Here we search 11 crystals that contain silicon for a minimum direct gap of 0.911 eV within 0.100 eV. We run PBEsol calculations in GPAW 26.7.0, one candidate after the other.

The following table gives the formation energy for each candidate, as obtained in earlier calculations.

```
candidate,structure,formation energy (eV/atom)
Si3SeO8,C2,-2.16
Si3SO8,C2,-2.19
Zn2Cu4SiGeS8,C2,-0.55
SiS2,P3_221,-0.56
HfSi2N4,P2_1/m,-1.19
SiO2,I4/mmm,-2.75
Ag2SiTe3,Cc,-0.03
Si3TeO8,C2,-2.29
ZnSiS3,Cc,-0.67
ZnSiO3,Pnma,-2.11
ZrHf2SiO8,Amm2,-3.13
```

The search is guided by a trend seen in earlier results for crystals that contain silicon, where a higher formation energy mostly goes with a smaller minimum direct gap.

Our first calculation is for SiO2, with a result of 5.423 eV.

The result is above the target, so the next candidate should have a higher formation energy. We take Ag2SiTe3, whose formation energy is −0.03 eV/atom, and get 0.226 eV.

A straight line through the last two results puts the target at a formation energy of about −0.39 eV/atom. Of the candidates left, Zn2Cu4SiGeS8 comes nearest, with −0.55 eV/atom, and it gives 0.897 eV.

So this crystal fits the target within the tolerance, and we stop here.